The task is to find, among 9 crystals that contain hafnium, a crystal with a density of 5.80 g/cm³ within 0.10 g/cm³. We use PET-OMAD-S+D3(BJ) in UPET and treat the candidates one by one.

The table below gives the known mean atomic mass of each candidate.

| candidate | mean atomic mass (u) |
|---|---|
| Hf2Si3C5 (P3m1) | 50.13 |
| HfTi3O8 (Pmmm) | 37.51 |
| MgHfN2 (R-3m) | 57.70 |
| HfTiO4 (P2_12_12) | 48.39 |
| HfO2 (P4_2/nmc) | 70.16 |
| HfSi5C6 (P3m1) | 32.58 |
| BaHfS3 (P4mm) | 82.40 |
| HfSn3O8 (Cmmm) | 55.22 |
| HfSnO4 (P2_1/m) | 60.20 |

For crystals that contain hafnium, previous results indicate that mean atomic mass and density mostly rise together, so that a higher mean atomic mass points to a higher density. This serves as a guide in the search.

1. A first calculation, for HfSnO4, returns 8.86 g/cm³.
2. The value lies above the target. We therefore choose HfTi3O8, with a lower mean atomic mass of 37.51 u, and obtain 5.82 g/cm³.

The crystal therefore satisfies the condition, and the search stops here.